Here we go through 10 crystals that contain zinc, calculating the effective electron mass of one at a time with PBEsol in Quantum ESPRESSO 7.5, until one reaches 0.119 mₑ within 0.009 mₑ.

The table below lists the minimum direct gap of each candidate, taken from earlier calculations.

| candidate | minimum direct gap (eV) |
|---|---|
| LiZnInS2 (I-4m2) | 1.4 |
| MgZn2In2O6 (R3m) | 0.9 |
| ZnAgAsO4 (I-4) | 1.3 |
| Mg3Zn2CdSe6 (P3m1) | 1.2 |
| ZnO (wurtzite) | 0.7 |
| MgZn2CdSi2O8 (C2) | 2.6 |
| SrZnO2 (R-3m) | 3.0 |
| MgZn2O3 (I4/mmm) | 2.7 |
| ZnSiAsP (Cc) | 1.0 |
| ZnCd5SeS5 (P2) | 1.0 |

The choice is guided by a trend seen in earlier results for crystals that contain zinc: a larger minimum direct gap mostly means a larger effective electron mass.

We start with ZnCd5SeS5, which gives 0.106 mₑ. The result is below the target. Next is Mg3Zn2CdSe6, with a larger minimum direct gap of 1.2 eV, which gives 0.122 mₑ. This is the crystal we were after, which ends the search after two runs.